The aim is to find, among 14 crystals that contain aluminium, one with a formation energy of -0.3066 eV/atom to within 0.0300 eV/atom. Candidates are calculated one after another using PBEsol in the unnamed plane-wave code.

For each candidate, the volume per atom is known from earlier calculations and is given here.

```
candidate,structure,volume per atom (Å³)
Al4Ga2Sb3As3,Pm,25.788
AlGa2In3As6,C2,25.321
AlCoAg2,R-3m,14.868
Ti3Al2WC2,P3m1,13.356
AlInAs2,P-4m2,25.320
AlGaInAs3,Cc,24.394
Hf2Ti2AlN5,Imm2,10.117
Al2AsP,R3m,21.614
Al4Ni3Ag,Cmmm,12.720
Al5InAs6,P3m1,23.663
BaAl2,P4/nmm,28.234
AlNi7,I4/mmm,10.619
AlIn3Sb3N,R3m,27.010
Al4CuRh,I422,14.865
```

Previous results show a trend within crystals that contain aluminium: a larger volume per atom mostly goes with a higher formation energy. The search uses this to choose.

Calculation begins with Al4CuRh, which gives -0.4446 eV/atom. A larger volume per atom is needed after this low result, and Al2AsP, at 21.614 Å³, is calculated next, giving -0.5014 eV/atom. Against expectation from the volume per atom, the value for Al2AsP lies further from the target. Other factors evidently play a part, and the search continues. Because the last result is too low, AlGaInAs3 is chosen next for its larger volume per atom, 24.394 Å³. It yields -0.3080 eV/atom. This crystal is therefore the one sought, and the search ends.